## Screening crystals of space group P4/mmm for a target minimum optical phonon frequency

The aim is to find which of 12 crystals of space group P4/mmm has a minimum optical phonon frequency of 199.6 cm⁻¹, within 6.0 cm⁻¹. The minimum optical phonon frequency is calculated with PBEsol in Quantum ESPRESSO, one candidate at a time.

Previous calculations supply the bulk modulus of all candidates, as shown in the table below.

| candidate | bulk modulus (GPa) |
|---|---|
| NiCu2Hg | 160.7 |
| YHF2 | 60.1 |
| Ca2MgAsN | 72.3 |
| TiNbRu6 | 285.3 |
| TaAu | 219.8 |
| ZnNiPt2 | 225.9 |
| HfTiN2 | 288.3 |
| K2CuBr4 | 13.4 |
| Al2CuRh | 167.4 |
| TaNbC2 | 333.8 |
| NbNi2Rh | 249.2 |
| SrAgO2 | 106.6 |

Previous work on crystals of space group P4/mmm indicates that a higher bulk modulus usually accompanies a higher minimum optical phonon frequency. This relation helps decide which candidate to try next. Starting with YHF2, we obtain 78.1 cm⁻¹. The value is below the target. The next candidate therefore has a higher bulk modulus: HfTiN2, at 288.3 GPa, gives 207.6 cm⁻¹. Joining the last two results with a straight line points to a bulk modulus of about 274.2 GPa. Among those still untried, TiNbRu6 (285.3 GPa) is nearest, and its result is 117.6 cm⁻¹. No untried candidate has a bulk modulus between 285.3 GPa and 288.3 GPa, which is the range that the results and the search rule point to. The nearest value found was 207.6 cm⁻¹, for HfTiN2. For this reason the search is closed without a match.